This search looks for the share of Si replaced by Sn that brings the band gap of TiSi3O8 (P3m1) to 3.8 eV within 0.1 eV, using the unnamed plane-wave code with r2SCAN. Only the following settings are available for runs: 0, 33.3, 66.7 and 100 %.

Running at 0 % first, we obtain 4.8 eV.

With the first run at the end of the range already too high, every remaining candidate lies on one side. The workflow picks 66.7 % and obtains 3.8 eV. The result falls within the tolerance, which completes the search.